Searching crystals of the CdI2 type for a target maximum zone-centre phonon frequency without LO shift

We search 13 crystals of the CdI2 type for a maximum zone-centre phonon frequency without LO shift of 249.4 cm⁻¹ within 20.0 cm⁻¹, computing one candidate at a time with PBEsol in the unnamed code.

The table gives the mean atomic mass, already known, for every candidate.

| candidate | mean atomic mass (u) |
|---|---|
| Ta2Nb | 152 |
| Nb2C | 66 |
| Cu2Au | 108 |
| Zr2N | 65 |
| Hf2N | 124 |
| AgW2 | 159 |
| In2Cu | 98 |
| BaSn2 | 125 |
| V2C | 38 |
| Mo2C | 68 |
| PdTe2 | 121 |
| RhTe2 | 119 |
| Ta2B | 124 |

Among crystals of the CdI2 type, those with a higher mean atomic mass mostly have a lower maximum zone-centre phonon frequency without LO shift in earlier results, and this guides our choice. First you compute PdTe2 and get 184.6 cm⁻¹. To raise the value, you take Cu2Au, with a lower mean atomic mass (108 u), and obtain 237.7 cm⁻¹. The value is close enough to 249.4 cm⁻¹, so this crystal is the answer.